At which pressure does the Fermi velocity of ZrNbCN (P4/mmm) reach 8.156 ×10⁵ m/s, within 0.020 ×10⁵ m/s? I ran WC calculations in FLEUR MaX-R8.1 to find out. Structures: relaxed earlier with PBEsol, then used as they were. For this check, the available settings are 0, 4, 8, 12 and 16 GPa, so the answer has to come from one of those.

Starting point 0 GPa, result 7.914 ×10⁵ m/s. First run: an extreme setting, and the value is too low. There is nothing further out in that direction, so the search moves the other way. 8 GPa gives 8.114 ×10⁵ m/s. Right direction, not far enough yet. Going on to 12 GPa gives 8.205 ×10⁵ m/s. This search ends without a match. The target, 8.156 ×10⁵ m/s, falls between the results for the neighbouring settings 8 GPa and 12 GPa, and neither is close enough. 8 GPa comes nearest, with 8.114 ×10⁵ m/s. A linear estimate puts the target at roughly 9.8 GPa.